The question is at which pressure the lattice parameter b of Ta2O5 (Cmmm) comes to 13.03 Å to within 0.01 Å. It is answered by calculations with r2SCAN in VASP 6.6.1. No setting other than 0, 1.5, 3, 4.5 and 6 GPa can be used in the runs.

At 4.5 GPa the first result is 12.97 Å. At this stage the result is too low, and pressure usually shortens the lattice parameters. Setting 3 GPa is therefore run next. It gives 13.00 Å. Drawing a straight line through the two latest results puts the target near 1.5 GPa, so the next run is at 1.5 GPa. It gives 13.03 Å. The value is within the tolerance, which ends the search after three runs.